Task: find the pressure that gave AlB7N8 (P-6m2) a volume per atom of 9.18 Å³, to within 0.03 Å³. The calculations were done with r2SCAN+D3(BJ) in VASP. The available settings were 0, 1, 2 and 3 GPa, and no calculations were made between or beyond them.

The first run, at 0 GPa, gave 9.83 Å³. At this stage the value was too high. It is known that pressure lowers the volume per atom. The search therefore continued with 1 GPa, and the result was 9.55 Å³. According to a straight line through the two latest points, the target lay near 2.3 GPa. A run at 2 GPa, as close to this as possible, gave 9.33 Å³. From the last two runs, a linear estimate put the target at about 2.7 GPa. The nearest setting we could use was 3 GPa. It gave 9.16 Å³. The value was within the tolerance of the target, which ended the search.